To find out at which biaxial strain in the (001) plane the volume per atom of InHO2 (Pmn2_1) equals 10.230 Å³ within 0.030 Å³, a series of PET-OMat-S runs was made in UPET. Keep in mind that results exist only at -3.6, -2.4, -1.2 and 0 %.

The first run, at 0 %, gives 10.443 Å³. The value so far is too high. Since stretching a crystal usually gives it more volume, the next setting to try is -2.4 %, which gives 10.133 Å³. Going by a straight line through the last two runs, the target should be at about -1.6 %. Running at the nearest setting, -1.2 %, gives 10.287 Å³. The results for -2.4 % and -1.2 % bracket the target of 10.230 Å³, and there is no setting between them. Neither is within the tolerance, so the search stops without a match. The nearest result is 10.287 Å³, from -1.2 %. Connecting the two results by a straight line, the target is met at about -1.6 %.